The question is which of 11 crystals of space group R32 that contain oxygen reaches a volume per atom of 9.475 Å³, with a tolerance of 0.200 Å³. Candidates are calculated individually with SevenNet-0 in SevenNet. Known values of mean atomic mass for all candidates are listed here.

| candidate | mean atomic mass (u) |
|---|---|
| SrSc2HfO6 | 45.20 |
| ScAl3O6 | 22.19 |
| ZrAl2PbO6 | 44.84 |
| LaYAl2O6 | 37.78 |
| ZrFe2PbO6 | 50.61 |
| MgSnO3 | 38.20 |
| SrSc2SnO6 | 39.22 |
| Al2GaInO6 | 33.45 |
| TaNbH2O6 | 37.19 |
| GaAg3O3 | 63.05 |
| AlGaO3 | 28.94 |

The choice is guided by earlier results for crystals of space group R32 that contain oxygen: a larger volume per atom is mostly found where the mean atomic mass is higher.

For the first candidate, GaAg3O3, the volume per atom comes out as 15.308 Å³.

Above target. Next is AlGaO3, chosen for its lower mean atomic mass (28.94 u), with the result 9.410 Å³.

With this result the target of 9.475 Å³ is met, and the search stops after two runs.